The search concerns CdSe (rock salt): which strain along [001] under uniaxial stress gives a density of 6.754 g/cm³, within 0.004 g/cm³? It is carried out with MACE-MPA-0 in MACE 0.3.16. Runs are restricted to the settings -1.5, -0.75, 0, +0.75 and +1.5 %.

A first run at 0 % gives 6.714 g/cm³. So far the result is too low. It is known that stretching a crystal usually lowers its density. The next setting was therefore -0.75 %, which gave 6.736 g/cm³. A linear estimate from the last two runs puts the target near -1.36 %. The closest setting available is -1.5 %, which gives 6.756 g/cm³. The target of 6.754 g/cm³ is met within the tolerance. The search is complete after three runs.